For SiO2 (P6_3/mmc), runs with GLLB-SC in GPAW were used to locate the strain along [1-100] under uniaxial stress that gives a minimum direct gap of 9.974 eV ± 0.004 eV. The crystal structures were relaxed beforehand with PBEsol. Results exist for the settings -3, -2, -1 and 0 % only. Intermediate settings were not computed.

The search begins at 0 %, where the result is 10.063 eV.
A value that is too high at the outermost setting leaves only one direction open. This was the outcome of the first run, and the search continued with -1 %, which gave 10.056 eV.
The last step moved in the right direction but not far enough. The next run, at -2 %, gives 10.026 eV.
A straight line through the last two runs reaches the target at about -3.7 %. The nearest available setting is -3 %, which gives 9.975 eV.
As the result falls within the tolerance, the search is complete.